Calculations with SevenNet-0 in SevenNet 0.13.0 are used to search 11 crystals of space group Pm that contain boron for one with a bulk modulus of 255 GPa, within 8 GPa. Only one candidate is calculated at a time.

Earlier calculations give the mean nearest-neighbour distance of the candidates, which is tabulated below.

| candidate | mean nearest-neighbour distance (Å) |
|---|---|
| Fe2CoNiB4 | 1.9389 |
| Al5B3N8 | 1.6961 |
| AlBSbAs | 2.2564 |
| Mn3CoB4 | 1.9590 |
| MnFe2NiB4 | 1.9548 |
| B6Sb2AsP3 | 2.0397 |
| Al3BAs2P2 | 2.2300 |
| GaIn2BAs4 | 2.3356 |
| Fe3NiB4 | 1.9447 |
| MnCo3B4 | 1.9612 |
| InBSbAs | 2.3644 |

The selection is guided by earlier results for crystals of space group Pm that contain boron, in which a larger mean nearest-neighbour distance mostly accompanies a lower bulk modulus. For InBSbAs, taken first, the bulk modulus comes out as 22 GPa. A value below the target calls for a crystal with a smaller mean nearest-neighbour distance. The choice falls on Fe2CoNiB4 (1.9389 Å), which yields 257 GPa. The crystal sought has thus been found, after two runs.